For SiC (P6_3mc) I look for the pressure at which the density comes to 3.31 g/cm³, within 0.01 g/cm³, using PET-MAD-S 1.6+D3(BJ) calculations in UPET 0.3.1. I can only run the calculation at 0, 4, 8 and 12 GPa, so I will restrict the search to these settings.

Starting at 0 GPa, I find 3.25 g/cm³. I have a value that is too low. Because pressure raises the density, the next setting to try is 8 GPa, and it yields 3.37 g/cm³.

A straight line through the last two runs reaches the target at about 4.0 GPa. The nearest setting available is 4 GPa, which gives 3.31 g/cm³. This is near enough to 3.31 g/cm³, and the search is finished.